At which isotropic strain does the shortest interatomic distance of BaTiO3 (cubic perovskite) reach 2.008 Å, give or take 0.003 Å? Calculations with PBEsol in the unnamed plane-wave code can answer that. Runs are possible at 0, +0.6, +1.2, +1.8, +2.4 and +3 %, and at no other settings.

To begin with, a run at +1.8 % gives 2.021 Å. With the current value too high, we can use a simple physical fact. Stretching the lattice lengthens the bonds. Following this, the search moves to +1.2 % and obtains 2.009 Å. With this result inside the tolerance, the search is complete after two runs.